# Searching crystals of space group P3m1 that contain sulfur for a target shear modulus

Which of 13 crystals of space group P3m1 that contain sulfur has a shear modulus of 19.67 GPa, within 0.50 GPa? The shear modulus is calculated with SevenNet-0 in SevenNet, one candidate at a time. Earlier calculations give the volume per atom for every candidate, as listed below.

| candidate | volume per atom (Å³) |
|---|---|
| Mn5HgSe2S4 | 24.5 |
| Hg3TeSeS | 31.5 |
| ZrHfSnS6 | 21.1 |
| Hg6SeS5 | 27.7 |
| Zn2TeS | 24.8 |
| Mg2TeS | 28.4 |
| Zn7HgTe2S6 | 23.3 |
| CdHgS2 | 26.7 |
| MgCu2SeS2 | 20.5 |
| Cd8Te4Se3S | 32.6 |
| Mg5HgSe2S4 | 25.0 |
| Mg3HgS4 | 24.1 |
| MgZnSeS | 23.3 |

Within crystals of space group P3m1 that contain sulfur, the shear modulus has mostly been lower where the volume per atom is larger, according to earlier results. This rule, limited to crystals of space group P3m1 that contain sulfur, steers the choice of candidates.

The first calculation, for Hg6SeS5, gives a shear modulus of 11.68 GPa. Because this is too low, we try Zn7HgTe2S6, which has a smaller volume per atom (23.3 Å³), and obtain 19.36 GPa. This crystal is the one that was looked for, so the search ends here.